Search over 12 crystals that contain calcium for a bulk modulus of 49 GPa, to within 3 GPa. Calculations: PBE in SIESTA, one crystal at a time. The candidates and their volumes per atom, known from earlier runs:

| candidate | structure | volume per atom (Å³) |
|---|---|---|
| CaLa | CsCl type | 39.06 |
| Ca4Li2ZnCd | R-3m | 27.49 |
| CaCdGeSe3 | P-6 | 27.75 |
| CaLiAlAg | F-43m | 20.24 |
| Ca3P4 | Fdd2 | 22.70 |
| BaSrCa2F8 | P2/m | 16.04 |
| SrCaPBr | P4/mmm | 28.69 |
| CaAuAs | P6_3/mmc | 23.16 |
| Sr3Ca4La | Im-3m | 43.52 |
| CaRuO3 | cubic perovskite | 12.08 |
| SrCaAsBr | P4/mmm | 30.08 |
| CaZnO2 | P-6m2 | 14.31 |

Within crystals that contain calcium, earlier results suggest that a larger volume per atom mostly means a lower bulk modulus. Candidates picked with that in mind.

Started with CaZnO2. Its bulk modulus comes out at 109 GPa.

Going to a larger volume per atom because the value is too high: CaCdGeSe3, volume per atom 27.75 Å³, result 42 GPa.

From a linear estimate the target should lie at a volume per atom of about 26.35 Å³. The nearest candidate still untried is Ca4Li2ZnCd, at 27.49 Å³, which gives 28 GPa.

The result for Ca4Li2ZnCd moved away from the target, against the rule of thumb, so volume per atom is not all that counts. Carrying on. Since the last result is too low, tried Ca3P4 (a smaller volume per atom, 22.70 Å³) and got 49 GPa.

This is the crystal sought (target 49 GPa). Search stopped after four runs.